Finding the biaxial strain in the (001) plane that gives BaTiO3 (P4mm) a chosen mean nearest-neighbour distance

The task is to find the biaxial strain in the (001) plane at which BaTiO3 (P4mm) has a mean nearest-neighbour distance of 2.083 Å, within 0.002 Å, using PBEsol in SIESTA 5.4.2. Calculations are available only at -1.5, -0.75, 0, +0.75 and +1.5 %.

A first run at +0.75 % yields 2.103 Å. The value so far is too high. Since stretching a crystal usually moves its atoms apart, the next setting is 0 %, which gives 2.094 Å. By a straight line through the last two points the target lies at about −0.92 %. The run at −0.75 %, nearest to it, gives 2.084 Å. The target is reached at −0.75 %, where the value is 2.084 Å.